At which biaxial strain in the (100) plane does the band gap of LuScSi2O7 (C2) come to 4.74 eV, within 0.02 eV? Calculations with PBEsol, run in the unnamed code, are used to find out. Calculations are available only at 0, +1.2, +2.4 and +3.6 %.

The first run, at +2.4 %, gives 4.54 eV. The result falls short of the target, and a second point is needed to see which way to go. At +1.2 % the value is 4.65 eV. The last two runs, joined by a straight line, reach the target at approximately +0.2 %. The next run is therefore at 0 %, which gives 4.74 eV. As this is within the tolerance around the target, the search ends.